### A search for a given net spin moment per atom among crystals that contain iron

In this exercise, the net spin moment per atom of 17 crystals that contain iron is calculated one at a time with PBE in VASP until one comes within 0.060 μB of 1.842 μB. The crystal structures were relaxed beforehand with PBEsol, a different method from the one used for these values.

Earlier calculations give the density of states near the Fermi level of each candidate, listed in the table below.

| candidate | structure | DOS within 0.2 eV of the Fermi level (states/eV per atom) |
|---|---|---|
| Fe3Ni2 | R-3m | 1.09 |
| Zn2Fe3Au | P-3m1 | 0.64 |
| Fe4Pt | I4/mmm | 1.04 |
| MnFeCo | I4mm | 1.16 |
| Fe2Co5 | C2/m | 0.97 |
| ZrFe2 | cubic Laves | 0.82 |
| CrIn2FeCu4 | R-3m | 0.54 |
| VFeO3 | R32 | 0.86 |
| FeCuBr4 | Cmmm | 0.74 |
| SrFeCO2 | P4/mmm | 0.36 |
| In2FeCu4W | R-3m | 0.81 |
| FeNiPdPt | Pmmm | 0.88 |
| Fe3Co2Ni3 | P-4m2 | 0.74 |
| Fe3Ni3Se4 | Cm | 0.91 |
| Fe2Ni3Pt3 | Pmm2 | 0.83 |
| FeCo2Pt | Pmmm | 0.97 |
| FeNi3 | R-3m | 1.18 |

In earlier results for crystals that contain iron, crystals with a higher density of states near the Fermi level mostly show a larger net spin moment per atom. That is the rule used here to select candidates.

1. As a first candidate, CrIn2FeCu4 gives 0.793 μB.
2. Since the result is too low, we pick a crystal with a higher density of states near the Fermi level, namely Fe2Co5 (0.97 states/eV per atom), and get 1.857 μB.

This crystal matches the target of 1.842 μB within the tolerance, so it is the one we were looking for.